The aim here is to find the biaxial strain in the (001) plane at which the volume per atom of CsO2 (I4/mmm) comes to 24.46 Å³, within 0.09 Å³. Each step is a SevenNet-l3i5 calculation run in SevenNet. Since calculations could be done at -2, -1, 0, +1 and +2 % only, the question must be answered among these values.

A first calculation at −1 % yields 24.02 Å³.

With the value too low, the relevant fact is that stretching a crystal usually gives it more volume. Accordingly the next run uses +1 %, giving 24.89 Å³.

Drawing a straight line through the last two results, we expect the target near 0.0 %. We therefore run at 0 %, the closest available setting, and obtain 24.45 Å³.

The result is therefore acceptable and no further runs are needed.

Here, in the order they were made, are all the runs discussed above.

| strain (%) | volume per atom (Å³) |
|---|---|
| −1 | 24.02 |
| 1 | 24.89 |
| 0 | 24.45 |